For InAgSe2 (I-42d), the task is to find the share of Se replaced by S at which the formation energy comes to -0.4400 eV/atom, give or take 0.0010 eV/atom. The runs were done with PBE in GPAW. One thing to be aware of is that the setting cannot be varied freely. Runs are possible at 0, 25, 50, 75 and 100 % and at no other values.

A first run at 50 % gives -0.4336 eV/atom. That is too high, and one run alone does not tell which way to go, so the second run is at 0 %. It gives -0.4265 eV/atom. From the last two runs, a linear estimate gives about 95 %. Taking the nearest available setting, 100 %, the result is -0.4483 eV/atom. Now the target is caught between 50 % and 100 %, so 75 % comes next. It gives -0.4405 eV/atom. That is close enough to -0.4400 eV/atom, so no further runs were needed. To hit -0.4400 eV/atom exactly, interpolation between the runs suggests a setting near 73.2 %.